Searching crystals of space group I4/mmm for a target Debye temperature

Among 9 crystals of space group I4/mmm, I wanted one with a Debye temperature of 525.8 K, to within 10.0 K. The Debye temperature was calculated with PET-OMAD-S in UPET for one candidate at a time. The table below lists the mean atomic mass of each candidate, which was already known.

```
candidate    mean atomic mass (u)
Ge3Te2S                        84
Ba3In2Cl2O5                    66
MoGe2                          80
LaIr2Si2                      116
Sc2Al5Rh                       41
TiMo2                          80
Ti2WN3                         54
Au3Pt5                        196
Zr2HfN3                        67
```

Earlier results for crystals of space group I4/mmm show that those with a higher mean atomic mass mostly have a lower Debye temperature. I used this to guide the choice. The search starts at Ge3Te2S, whose Debye temperature is 275.9 K. That is too low, so next is a crystal with a lower mean atomic mass: Sc2Al5Rh, with 41 u. It gives 532.4 K. That is close enough to 525.8 K, so the search ends with this crystal.